Selecting from films with (100) faces that contain indium by their surface energies

The search concerns 12 films with (100) faces that contain indium, and the goal is a surface energy of 0.945 J/m², within 0.030 J/m². With LDA in VASP 6.6.1, the candidates are calculated one at a time.

As a starting point, the mean nearest-neighbour distance of each candidate is taken from earlier calculations and shown in the table.

```
candidate        crystal structure   film  mean nearest-neighbour distance (Å)
Al2Ga2InP5(100)               Imm2  7.8 Å                                2.342
GaIn2P3(100)                  Imm2  8.0 Å                                2.387
GaIn2As3(100)                I-4m2  6.2 Å                                2.529
InPt2As(100)                Pmn2_1  5.5 Å                                2.508
Al5In2(100)                   C2/m  8.9 Å                                2.806
MgAl2InSi2(100)             Pmn2_1  6.0 Å                                2.609
GaInSb2(100)                Pmn2_1  4.4 Å                                2.626
Ga2InSb3(100)                I-4m2  4.4 Å                                2.619
In3AsP2(100)                  Imm2  6.3 Å                                2.527
Al2InAs3(100)                I-4m2  6.1 Å                                2.475
InPd2As(100)                Pmn2_1  7.1 Å                                2.493
Al2InSb2As(100)              I-4m2  4.3 Å                                2.539
```

In the search that follows, one guide is the trend seen earlier for films with (100) faces that contain indium: where the mean nearest-neighbour distance is larger, the surface energy is mostly lower.

1. A first calculation, for GaIn2As3(100), yields a surface energy of 0.715 J/m².
2. This is too low, so a crystal with a smaller mean nearest-neighbour distance comes next: GaIn2P3(100), with 2.387 Å. It gives 0.811 J/m².
3. Below the target as it is, this result calls for a crystal with a smaller mean nearest-neighbour distance. The choice falls on Al2Ga2InP5(100), with 2.342 Å, which gives 0.966 J/m².

That matches the target of 0.945 J/m² within the tolerance, so this is the crystal that was looked for.